A longitudinal speed of sound of 5.2 km/s, within 0.1 km/s, is the target. The 14 candidates are crystals that contain cadmium, and each is calculated individually with PBE in VASP. The following table lists the mean atomic mass, which is known for every candidate.

```json
[
  {"candidate": "MgGa4CdO8 (F-43m)", "mean atomic mass (u)": 38.83},
  {"candidate": "ZnCd2Te2Se (P3m1)", "mean atomic mass (u)": 104.06},
  {"candidate": "Zn3CdO4 (Amm2)", "mean atomic mass (u)": 46.57},
  {"candidate": "ZnAl4CdO8 (F-43m)", "mean atomic mass (u)": 29.55},
  {"candidate": "Mg2Cd2TeSe3 (Cm)", "mean atomic mass (u)": 79.74},
  {"candidate": "Zn5CdSe2S4 (P3m1)", "mean atomic mass (u)": 60.46},
  {"candidate": "CdO (zinc blende)", "mean atomic mass (u)": 64.20},
  {"candidate": "Cd2HgS3 (P3m1)", "mean atomic mass (u)": 86.93},
  {"candidate": "CdHg2Te3 (P3m1)", "mean atomic mass (u)": 149.40},
  {"candidate": "Cd2SnO4 (Imma)", "mean atomic mass (u)": 58.22},
  {"candidate": "Ba3CdO4 (Pm-3m)", "mean atomic mass (u)": 73.55},
  {"candidate": "Cd2SnSe3 (P-3m1)", "mean atomic mass (u)": 96.74},
  {"candidate": "ZnCd3O4 (Pm-3m)", "mean atomic mass (u)": 58.33},
  {"candidate": "Cd2TeS (P-4m2)", "mean atomic mass (u)": 96.12}
]
```

Within crystals that contain cadmium, earlier results show a trend. Those whose mean atomic mass is higher mostly have a longitudinal speed of sound that is lower. This trend guides which candidate is taken next.

The first candidate, CdHg2Te3, gives 2.8 km/s.

Since the result is too low, Cd2TeS is chosen next for its lower mean atomic mass of 96.12 u. It yields 3.5 km/s.

A result that is too low calls for a lower mean atomic mass. The candidate Cd2SnO4 has 58.22 u. It yields 5.0 km/s.

Being below the target, this calls for a candidate with a lower mean atomic mass. Zn3CdO4, at 46.57 u, gives 5.2 km/s.

The result meets the target of 5.2 km/s within the tolerance. This crystal is the one sought, and the search ends after four runs.